This part concerns Mo2SeS3 (single layer). Using GFN1-xTB calculations in tblite 0.8.0, I search for the strain along a shortest lattice vector under uniaxial stress at which its effective hole mass is 1.31 mₑ, give or take 0.01 mₑ. I can only run calculations at the following settings: -1.5, -0.75, 0, +0.75 and +1.5 %.

My first calculation was at +0.75 %. The result is 1.28 mₑ.

That is too low, but from one run I cannot yet say which way the setting should change. A second run at 0 % gives 1.31 mₑ. This meets the target within the tolerance, so I concluded the search after two runs.